For Ti8CN3 (C222) we seek the pressure that brings its density to 5.15 g/cm³, allowing a tolerance of 0.01 g/cm³. The calculations are run with GFN1-xTB in tblite 0.8.0. We are restricted to the settings 0, 4, 8 and 12 GPa, since runs are possible at these and at no others.

We begin at 0 GPa and obtain 4.88 g/cm³. It is known that pressure raises the density. With the present result too low, that points us towards 4 GPa, and the calculation there gives 4.98 g/cm³. From a linear estimate, about 10.8 GPa should hit the target. The closest available setting is 12 GPa, and its result is 5.16 g/cm³. The value is now close enough to 5.15 g/cm³, and no further runs are needed.

For reference, the following table gathers every run made in this exercise, in the order performed.

```
pressure (GPa)  density (g/cm³)
0                          4.88
4                          4.98
12                         5.16
```